### Volume per atom of CuAu3Sn4 (P-3m1) as a function of biaxial strain in the (0001) plane

Calculations with PBE in VASP 6.6.1 are used to locate the biaxial strain in the (0001) plane at which the volume per atom of CuAu3Sn4 (P-3m1) equals 23.0 Å³ to within 0.1 Å³. Runs are available only at -2, -1, 0, +1 and +2 %.

The search starts at -1 %, where the value is 22.3 Å³. Because stretching a crystal usually gives it more volume, a value that is too low calls for a move toward 0 %. That run gives 22.6 Å³. A straight line through the last two runs reaches the target at about +1.3 %. The nearest available setting, +1 %, gives 22.9 Å³. The search is complete after three runs, since this value is within the tolerance.

The table below lists all runs described above in the order in which they were made.

| strain (%) | volume per atom (Å³) |
|---|---|
| -1 | 22.3 |
| 0 | 22.6 |
| 1 | 22.9 |